The longitudinal speed of sound of crystals that contain caesium: a search for a target value

The task is to find, among 9 crystals that contain caesium, a crystal with a longitudinal speed of sound of 3.388 km/s, give or take 0.040 km/s. Calculations with PBE+D3(BJ), carried out in CP2K, are made for one candidate after another.

The mean nearest-neighbour distance of every candidate is already known from earlier calculations, as the following table shows.

| candidate | structure | mean nearest-neighbour distance (Å) |
|---|---|---|
| CsPbCl3 | cubic perovskite | 3.0681 |
| CsRbCl2 | P4/mmm | 3.5136 |
| CsPbBr3 | cubic perovskite | 3.2117 |
| CsRbGeF6 | F-43m | 2.1360 |
| CsPbF3 | cubic perovskite | 2.6503 |
| Cs5KTe2H2 | I4/mmm | 3.0949 |
| CsBiO2 | R-3m | 2.6263 |
| CsPbI3 | cubic perovskite | 3.4321 |
| CsRbI2 | P4/mmm | 3.8969 |

In earlier results for crystals that contain caesium, a larger mean nearest-neighbour distance has mostly been accompanied by a lower longitudinal speed of sound. We use this trend to decide which of the candidates to examine.

1. Our first calculation is for CsPbCl3, and it returns a longitudinal speed of sound of 3.081 km/s.
2. The result falls short of the target. We therefore choose CsPbF3, with its smaller mean nearest-neighbour distance of 2.6503 Å, and the calculation gives 3.392 km/s.

Because this result meets the target of 3.388 km/s within the tolerance, this crystal is the one the search was after.